Selecting from films with (010) faces by electron affinity

Among 10 films with (010) faces, we seek one with an electron affinity of 0.7 eV (within 0.1 eV). Candidates are calculated singly, with AM05 in SIESTA, until one meets this. Before these calculations, the structures were relaxed with r2SCAN. Each candidate's band gap, known from earlier work of this kind, is given in the table that follows.

```
candidate,crystal structure,film,band gap (eV)
Ta2O5(010),Pmmn,6.5 Å,1.7
Al4GaSb5(010),Imm2,10.9 Å,0.6
Pb3TeSe2(010),C2/c,19.8 Å,0.4
Si2Ge3Sn(010),Imm2,"18.2 Å, H-capped",0.6
Y2Si2O7(010),P2_1/c,5.4 Å,3.9
OsP2(010),Pnnm,14.7 Å,0.5
ZnSiAsP(010),Cc,3.9 Å,1.3
LiBO2(010),P2_1/c,10.9 Å,5.7
Ge2Sb2Te5(010),Cm,12.0 Å,0.5
ZrTiO4(010),P2_1/m,5.8 Å,4.0
```

For films with (010) faces, previous results indicate that the electron affinity is mostly smaller where the band gap is larger. The search makes use of this when choosing the next crystal.

1. First, Ge2Sb2Te5(010) is calculated, giving 3.9 eV.
2. That is too high, so the next candidate is a crystal with a larger band gap: LiBO2(010), whose band gap is 5.7 eV. It gives 0.7 eV.

This crystal meets the requirement, and the search is complete.